Search over shear strain between [1-100] and [11-20] for a given minimum direct gap of In2O3 (R-3c)

Task: set the shear strain between [1-100] and [11-20] so that the minimum direct gap of In2O3 (R-3c) is 1.789 eV, within 0.005 eV. Method: r2SCAN+D4. Program: VASP. The structures used here come from a relaxation with HSE06. That step came first. The available settings are 0, +2.25, +4.5 and +6.75 %. No other setting can be run.

Start at 0 %. The run gives 1.857 eV. The first run used a setting at one end of the range. Its value was too high. Only settings on one side remain. The next run uses +4.5 %. It gives 1.787 eV. The result is close enough to the target. No further run is needed.